Aim: to find the biaxial strain in the (110) plane at which the volume per atom of NiCu2SnSe4 (I-4) reaches 21.71 Å³, within 0.01 Å³. Method: PBEsol calculations in the unnamed code. The available settings are limited to 0, +0.5, +1 and +1.5 %, and each run uses one of these.

At 0 % the first result is 21.46 Å³. The current result is too low. It is known that stretching a crystal usually gives it more volume, so the search moves to +1 %, where the value is 21.63 Å³.

Drawing a straight line through the two latest results puts the target near +1.47 %, so the next run is at +1.5 %. It gives 21.71 Å³. With 21.71 Å³, the run at +1.5 % satisfies the target, so the search stops here after three runs.